Determination of the biaxial strain in the (0001) plane at which Cd2TeSe (R3m) attains a specified density

Calculations with Stillinger-Weber in LAMMPS 22 Jul 2025 are carried out at several values of the biaxial strain in the (0001) plane until the density of Cd2TeSe (R3m) lies within 0.020 g/cm³ of 5.720 g/cm³. The settings open to calculation are restricted to -3, -1.5, 0, +1.5 and +3 %.

The initial run is made at -1.5 % and gives 5.949 g/cm³.

It is known that stretching a crystal usually lowers its density. With the current value too high, the appropriate next setting is therefore +1.5 %, giving 5.715 g/cm³.

This falls within the tolerance of the target, so the search ends.